Screening of crystals that contain manganese for a target net spin moment per atom

From 12 crystals that contain manganese, a crystal with a net spin moment per atom of 1.735 μB, within 0.040 μB, was sought. Each candidate was calculated individually with PBE in FLEUR MaX-R8.1. The geometries used here were taken from earlier relaxations with LDA.

The density of states near the Fermi level of each candidate, known from earlier calculations, is listed below.

| candidate | DOS within 0.2 eV of the Fermi level (states/eV per atom) |
|---|---|
| Mn6ZnGeC2 (P4/mmm) | 0.72 |
| MnCrGa2 (Heusler) | 0.59 |
| MnAl2Ni (P4/mmm) | 0.42 |
| MnNiP (P-62m) | 0.59 |
| MnPd3 (Cu3Au type) | 0.96 |
| MnSi (P2_13) | 0.66 |
| MnSiSb2 (P3m1) | 0.48 |
| MnIr (P4/mmm) | 0.92 |
| MnFeNi6 (P4/mmm) | 0.73 |
| MnFe3 (P4/mmm) | 0.99 |
| Mn2CoPd (Pmmm) | 1.46 |
| MnCrAl2 (Heusler) | 0.54 |

Earlier results for crystals that contain manganese showed that those with a higher density of states near the Fermi level mostly had a larger net spin moment per atom. This guided the choice of candidates. The first candidate was MnCrAl2, for which the net spin moment per atom came out as 1.101 μB. The next candidate, MnFe3, was chosen for its higher density of states near the Fermi level of 0.99 states/eV per atom, because the previous value was too low. It gave 1.740 μB. This value agreed with the target of 1.735 μB within the tolerance, and the crystal was taken as the one sought.